Choosing the share of Cd replaced by Hg to tune the longitudinal speed of sound of ZnCd5Te3Se3 (Cm)

Using SevenNet and SevenNet-l3i5, we sought the share of Cd replaced by Hg at which the longitudinal speed of sound of ZnCd5Te3Se3 (Cm) comes to 3.11 km/s, with a tolerance of 0.03 km/s. No setting other than 0, 20, 60, 80 and 100 % can be run.

First result: 2.80 km/s, at 80 %.

Since the value is too low and one run leaves the direction open, we test 20 % and get 3.09 km/s.

That matches 3.11 km/s within tolerance, so the search stops here, after two runs.